# Finding the strain along [100] under uniaxial stress that gives Zr3CN2 (C2/m) the volume per atom we want

We run Quantum ESPRESSO 7.5 with PBE on Zr3CN2 (C2/m) and change the strain along [100] under uniaxial stress until the volume per atom lands on 12.61 Å³, within 0.01 Å³. Here the calculations cover 0, +1, +2 and +3 % and no other settings.

The first run, at +1 %, gives 12.50 Å³.

Right now we are too low. Here the physics helps: stretching a crystal usually gives it more volume. That points us to +2 %, which gives 12.57 Å³.

A straight line through our last two results says about +2.6 %. We pick +3 %, the setting nearest to it, and get 12.63 Å³.

No setting does the job. The neighbours +2 % and +3 % bracket 12.61 Å³, but both miss the tolerance. Of the two, +3 % gets nearest, with 12.63 Å³. Interpolating linearly between them, we would hit 12.61 Å³ at about +2.7 %.